## Selecting from crystals of space group I-4 that contain selenium by transverse speed of sound

Using Quantum ESPRESSO 7.5 with PBEsol, we calculate the transverse speed of sound of one candidate at a time until one of the 9 crystals of space group I-4 that contain selenium comes within 0.01 km/s of 1.67 km/s. Earlier calculations provide the volume per atom for all candidates, listed here.

<table>
<tr><th>candidate</th><th>volume per atom (Å³)</th></tr>
<tr><td>AlInCdSe4</td><td>26.367</td></tr>
<tr><td>AlPSe4</td><td>25.351</td></tr>
<tr><td>HgAl2Se4</td><td>25.170</td></tr>
<tr><td>Ga2CdSe4</td><td>25.134</td></tr>
<tr><td>BPSe4</td><td>22.250</td></tr>
<tr><td>LiGeBSe4</td><td>22.061</td></tr>
<tr><td>In2CdSe4</td><td>28.038</td></tr>
<tr><td>GaInCdSe4</td><td>26.264</td></tr>
<tr><td>CaAl2Se4</td><td>25.248</td></tr>
</table>

Among crystals of space group I-4 that contain selenium, a larger volume per atom has mostly gone with a lower transverse speed of sound in earlier results. This tells us where to look first. The search starts at BPSe4, and the transverse speed of sound we obtain is 2.14 km/s. To bring the result down, we pick a crystal with a larger volume per atom, namely In2CdSe4 at 28.038 Å³. The calculation gives 1.67 km/s. So this crystal fits the target within the tolerance, and we stop here.